Among 12 films that contain oxygen, we seek one with an electron affinity of 5.021 eV within 0.200 eV. The calculations use r2SCAN+rVV10 as implemented in VASP 6.6.1, one candidate at a time. The crystal structures were relaxed beforehand with r2SCAN.

Earlier calculations give the band gap of each candidate, as listed below.

```
candidate         crystal structure    film  band gap (eV)
Al2CO(11-20)                  P-6m2   6.9 Å            2.7
MgHf2O5(001)                   Cmcm   5.2 Å            3.8
MgSiO3(11-20)                   R3c   7.3 Å            4.3
SnSiO4(010)                P2_12_12   9.8 Å            2.5
NaReO4(001)                  I4_1/a  11.5 Å            3.8
ZrO2(010)                    P2_1/c   7.8 Å            2.5
GeO2(110)                    rutile  15.6 Å            2.1
ScAl2GaO6(10-10)              P-3m1  10.9 Å            3.0
BiVO4(110)                 I4_1/amd   5.2 Å            3.6
NaCNO(11-20)                    R3m   5.2 Å            5.0
ThSeO(100)                   P4/nmm  10.0 Å            1.8
ZrGeO4(010)                    Cmmm   6.7 Å            2.3
```

The choice of candidates follows a trend in earlier results for films that contain oxygen. There, a larger band gap mostly comes with a smaller electron affinity. Our first candidate, NaCNO(11-20), yields 1.235 eV. The value lies below the target, so we move to a smaller band gap. SnSiO4(010) has 2.5 eV and gives 4.928 eV. The target, 5.021 eV, is thus met by this crystal. In total the search took two runs.